PBEsol calculations in the unnamed code are used to find, among 14 crystals of three elements, one with an elastic constant C11 of 149 GPa. A result within 20 GPa counts as a match. Candidates are calculated one by one.

Earlier calculations give the volume per atom of each candidate. They are listed below.

| candidate | volume per atom (Å³) |
|---|---|
| TaNbN (P3m1) | 13.32 |
| SrMgO2 (P4/mmm) | 13.79 |
| K4BrCl3 (R-3m) | 31.55 |
| ScInTe2 (R-3m) | 29.00 |
| Al2In3P5 (R3m) | 23.34 |
| Al2CuAu (P3m1) | 15.13 |
| SrCd2Ag (P4/mmm) | 23.93 |
| TiWN (R3m) | 11.90 |
| NbAlCu2 (P4/mmm) | 13.62 |
| Al2CoRu (P4/mmm) | 12.29 |
| TiSiC2 (R3m) | 11.59 |
| AgSbS2 (R3m) | 22.82 |
| WSiGe (P3_212) | 14.10 |
| YSc3N (Pm-3m) | 19.18 |

For crystals of three elements, the elastic constant C11 mostly falls as the volume per atom rises. Earlier results show this. The choice of the next candidate follows it.

1. Starting with TaNbN gives 462 GPa.
2. This is too high. A crystal with a larger volume per atom is next: ScInTe2, with 29.00 Å³. It gives 68 GPa.
3. A straight line through the last two results puts the target at a volume per atom of about 25.78 Å³. Of the candidates left, SrCd2Ag comes nearest, with 23.93 Å³. It gives 55 GPa.
4. SrCd2Ag did not behave as the rule of thumb expects. Its result went further from the target. So the volume per atom alone does not decide. Since the result falls short of the target, the next candidate is YSc3N, with a smaller volume per atom of 19.18 Å³. Its result is 98 GPa.
5. The last two points, joined by a straight line, reach the target near a volume per atom of 13.55 Å³. NbAlCu2 is the nearest candidate left (13.62 Å³). It gives 198 GPa.
6. By a straight line through the last two results, the target lies at a volume per atom of about 16.34 Å³. Among those not yet calculated, Al2CuAu is closest, with 15.13 Å³. Its result is 141 GPa.

That is close enough to 149 GPa. This crystal is the one looked for.